Which of 9 point defects in crystals that contain nitrogen has a maximum gap near the Fermi level of 1.755 eV (tolerance 0.080 eV)? Candidates are evaluated sequentially with r2SCAN in GPAW 26.7.0. For each candidate, the distance to the site's neighbours is available from earlier calculations and is given in the table below.

```
candidate  crystal structure                      defect  mean distance to neighbours (Å)
BN                  wurtzite   C-doped, cell of 36 atoms                            1.578
Si3N4                 P6_3/m  Se-doped, cell of 28 atoms                            1.962
Al5InN6                 P3m1  Si-doped, cell of 48 atoms                            2.243
Ge2SiN4                  R3m   B-doped, cell of 28 atoms                            1.731
CaCd2C3N6               C2/m                     16.7% O                            1.211
Zn2SiSnN4                 Pc                      25% Al                            1.895
Si2GeN4               spinel   O-doped, cell of 28 atoms                            1.932
InAlN2                Pna2_1                     12.5% O                            1.862
AlIn2N3                 P3m1   S-doped, cell of 36 atoms                            2.485
```

Previous results for point defects in crystals that contain nitrogen establish a tendency for the maximum gap near the Fermi level to be smaller where the distance to the site's neighbours is larger. The search makes use of this.

1. The first candidate, Si-doped Al5InN6, gives a maximum gap near the Fermi level of 0.464 eV.
2. The value falls short of the target. Zn2SiSnN4 with 25% Al, whose distance to the site's neighbours is smaller at 1.895 Å, is calculated next. It gives 1.867 eV.
3. A straight line through the last two results places the target at a distance to the site's neighbours of about 1.923 Å. The closest remaining candidate is O-doped Si2GeN4 (1.932 Å), which gives 2.610 eV.
4. Contrary to the rule, the result for O-doped Si2GeN4 is further from the target. Distance to the site's neighbours therefore does not fully control the result. Since the result is too high, the next candidate has a larger distance to the site's neighbours. Se-doped Si3N4, with 1.962 Å, gives 1.741 eV.

The crystal therefore matches the target of 1.755 eV within tolerance, after four runs.